# Adjusting the strain along [0001] under uniaxial stress to reach a target basal-plane product of resistivity and mean free path in Sc (hcp)

I looked for the strain along [0001] under uniaxial stress at which Sc (hcp) has a basal-plane product of resistivity and mean free path of 14.53 ×10⁻¹⁶ Ω m², allowing 0.04 ×10⁻¹⁶ Ω m² either way, using r2SCAN in the unnamed plane-wave code. Runs are possible only at the following settings: -4.5, -3, -1.5 and 0 %.

The first run, at 0 %, gave 14.90 ×10⁻¹⁶ Ω m². With the extreme setting of the first run giving too high a result, every remaining candidate lay on a single side of it. Of these, -1.5 % was tried next, and the calculation returned 14.55 ×10⁻¹⁶ Ω m². As this is within the tolerance, no further runs were needed. The search took two runs in total.